The question addressed here is at which pressure the lattice parameter c of TiAl3 (I4/mmm) reaches 8.47 Å, within 0.01 Å, and it is answered by PET-OMAD-S calculations in UPET. Calculations are available only at 0, 1.5, 3 and 6 GPa, so the answer can be given only in terms of these settings.

The first run, at 0 GPa, gives 8.56 Å.

It is established that pressure usually shortens the lattice parameters. As the value found up to this point is too high, the search continued at 3 GPa, where the calculation gave 8.47 Å.

This falls within the tolerance around the target of 8.47 Å, so the search closes after two runs.